Using RPBE in GPAW, I search for the biaxial strain in its plane that gives MoO2 (single layer) a band gap of 0.19 eV, with a tolerance of 0.04 eV. The available settings are 0, +1, +2 and +4 %. I cannot run the calculation at any other value.

My first run is at 0 % and gives 0.90 eV. Because the first run, at the end of the range, gave a value that was too high, I could only move in one direction. I chose +2 % and obtained 0.50 eV. A linear estimate from the last two runs puts the target near +3.5 %, so I run at +4 %, the closest setting available. It gives 0.17 eV. The value is within the tolerance, which completes the search in three runs.